Searching among crystals that contain sulfur for a given formation energy

Here we search 13 crystals that contain sulfur for a formation energy of -0.53 eV/atom, allowing 0.03 eV/atom either way. Every calculation is an r2SCAN+D3(BJ) run in VASP 6.6.1, made for one candidate before moving on. From earlier calculations, the volume per atom of each candidate is already known, as listed below.

```
candidate   structure  volume per atom (Å³)
Ga4Te2SeS        P3m1                26.542
HfMo3S8         P-6m2                18.797
WMo2Se3S3          Cm                19.288
Bi3SbS8            Cm                23.930
ZrSnS4           C2/m                23.060
BiSb3Te3S3         Cm                29.234
Mo4SeS7            Cm                18.187
ZrSn3S8            Cm                23.057
Re2W2SeS7          Pm                18.110
In4Te2SeS        P3m1                31.744
TaWS4             R3m                18.541
Mo4Se5S3           Cm                19.556
Al4Se3S          P3m1                24.036
```

For crystals that contain sulfur, earlier results indicate that the formation energy is mostly higher where the volume per atom is larger. We let this steer the search. Take ZrSnS4 first. Its calculated formation energy is -1.16 eV/atom. The result is below the target. The next candidate should have a larger volume per atom, and BiSb3Te3S3, at 29.234 Å³, gives -0.27 eV/atom. A straight line through the last two results puts the target at a volume per atom of about 27.430 Å³. Of the candidates left, Ga4Te2SeS (26.542 Å³) comes nearest, and it gives -0.53 eV/atom. This crystal is therefore the one we wanted, found after three runs.